Locating the biaxial strain in the (110) plane at which HfTiO4 (I-4m2) reached the desired volume per atom

In this section, the biaxial strain in the (110) plane was sought at which the volume per atom of HfTiO4 (I-4m2) reached 12.433 Å³ to within 0.007 Å³. The runs were made with LDA in GPAW. Calculations could be performed at 0, +0.5, +1 and +1.5 %, and at these settings alone.

The first run, at +1.5 %, gave 12.476 Å³. The value obtained so far was too high. Since stretching a crystal usually gives it more volume, the next run used +0.5 %, which gave 12.383 Å³. The last two runs, joined by a straight line, pointed to about +1.04 %. The next run was therefore made at +1 %, the nearest setting available, and gave 12.430 Å³. This lay within the tolerance of the target, and the search ended there after three runs.